## Finding the biaxial strain in the (0001) plane that gives SiGe (wurtzite) a wanted volume per atom

We want the volume per atom of SiGe (wurtzite) to come to 21.586 Å³, within 0.050 Å³, by changing the biaxial strain in the (0001) plane. Calculations with PBEsol in Quantum ESPRESSO show when it does. Only the settings 0, +1, +2 and +3 % are available for runs.

Start with 0 %: the result is 21.186 Å³. The value is too low. Since stretching a crystal usually gives it more volume, the next setting to try is +2 %, which gives 21.922 Å³. Draw a straight line through the last two results: it hits the target near +1.1 %. The nearest setting we can use is +1 %, and it gives 21.552 Å³. The result is within the tolerance, so no more runs are needed. The search took three runs.